## Finding the biaxial strain in the (001) plane that brings Sn5SeS4 (Immm) to a chosen mean nearest-neighbour distance

At which biaxial strain in the (001) plane does the mean nearest-neighbour distance of Sn5SeS4 (Immm) reach 2.8862 Å, within 0.0050 Å? Calculations with PET-MAD-S 1.6 in UPET answer this. Only the settings -2, -1, 0, +1 and +2 % are available for calculation.

At 0 %, the calculation returns 2.9110 Å.

The value so far is too high. Since stretching a crystal usually moves its atoms apart, the next run moves to −1 %, which gives 2.9005 Å.

A straight line through the last two runs reaches the target at about −2.4 %. The nearest available setting is −2 %, and it gives 2.8775 Å.

The search ends without a match. Settings −2 % and −1 % sit next to each other and their results enclose the target of 2.8862 Å, but each falls outside the tolerance. The best available is −2 %, giving 2.8775 Å. Interpolating linearly between the two puts the target at roughly −1.6 %.

The table that follows brings the runs together in the order in which we performed them.

| strain (%) | mean nearest-neighbour distance (Å) |
|---|---|
| 0 | 2.9110 |
| −1 | 2.9005 |
| −2 | 2.8775 |